# Tuning the volume per atom of Ta3W2C5 (R-3m) by pressure

The question addressed is which pressure gives Ta3W2C5 (R-3m) a volume per atom of 10.79 Å³ to within 0.01 Å³. The answer comes from a series of r2SCAN calculations in VASP. No runs can be made between the listed settings, which are 0, 2, 4 and 6 GPa.

A first calculation at 0 GPa yields 10.86 Å³. The latest result is too high. The next setting is taken from the side indicated by the fact that pressure lowers the volume per atom, so the search proceeds to 4 GPa, where the value is 10.74 Å³.

A linear estimate based on the last two runs gives about 2.3 GPa, and the run at the nearest available setting, 2 GPa, results in 10.80 Å³. This result lies within the tolerance around the target of 10.79 Å³, so the search stops here after three runs.